Goal: a Young's modulus of 237.1 GPa, within 10.0 GPa, among 12 crystals of space group P4/mmm. One candidate per run, calculated with PBEsol in Quantum ESPRESSO 7.5.

The table lists the volume per atom for each candidate, taken from earlier calculations.

| candidate | volume per atom (Å³) |
|---|---|
| NbWC2 | 10.58 |
| LiInSe | 24.40 |
| ScTiRu2 | 14.90 |
| TiRu6Mo | 13.79 |
| Sc2SeN | 15.53 |
| VPd | 13.63 |
| NaLiBr2 | 23.25 |
| La2AsP | 27.63 |
| Ga2CoRu | 12.43 |
| Sr2SO | 22.30 |
| ZrAl | 18.74 |
| ZrHfGe2 | 19.55 |

Within crystals of space group P4/mmm, candidates with a larger volume per atom have mostly shown a lower Young's modulus in earlier results, which directs the selection. The search starts with Sc2SeN, whose Young's modulus comes out as 215.1 GPa. Too low. A candidate with a smaller volume per atom is next, ScTiRu2 (14.90 Å³), which gives 233.5 GPa. The crystal therefore meets the target 237.1 GPa, which completes the search.